# FeNi (P4/mmm): finding the pressure that gives the wanted net spin moment per atom

I want to know at which pressure the net spin moment per atom of FeNi (P4/mmm) reaches 1.58 μB, within 0.01 μB. I answer this with PBE calculations in FLEUR. The available runs cover 0, 5, 10 and 20 GPa and nothing in between.

I start at 5 GPa and get 1.60 μB. The value is too high. With a single run I cannot tell the direction, so I make a second run at 20 GPa, which gives 1.54 μB. The linear estimate from the last two points is 10.0 GPa. I take 10 GPa as the nearest available setting. It gives 1.58 μB. That is within the tolerance, so I ended the search here after three runs.